For TiSiSn2O8 (P3m1), the pressure is sought at which the lattice parameter a comes to 5.796 Å, with a tolerance of 0.004 Å. Each run is a PBEsol calculation in the unnamed plane-wave code. Calculations are available only at 0, 1, 2, 3 and 4 GPa.

Beginning at 0 GPa, the calculation returns 5.875 Å.
It is known that pressure usually shortens the lattice parameters. Given a result that is too high, the search continued with 2 GPa, which gave 5.833 Å.
A straight line through the previous two results crosses the target at about 3.8 GPa. Taking the nearest available setting, 4 GPa, yields 5.794 Å.
The result is close enough to 5.796 Å to lie within the tolerance, so the search stops here.